It is to be determined at which biaxial strain in its plane the work function of HfWTe4 (single layer) reaches 5.046 eV, within 0.004 eV. This is answered by calculations with PBE in GPAW. No setting other than 0, +0.5, +1 and +1.5 % can be used in a run.

The first run is made at 0 % and gives 5.033 eV. The first run was made at the extreme setting of the range, and the value obtained there was too low. Only settings on one side remain, so +1 % is run next. It gives 5.075 eV.

A linear estimate places the target at about +0.31 %. Since +0.5 % is the nearest setting available, the next run is made there, with a result of 5.046 eV. This is within the tolerance around the target of 5.046 eV, and the search is ended after three runs.

All runs described above are listed in the table below in the order in which they were carried out.

| strain (%) | work function (eV) |
|---|---|
| 0 | 5.033 |
| 1 | 5.075 |
| 0.5 | 5.046 |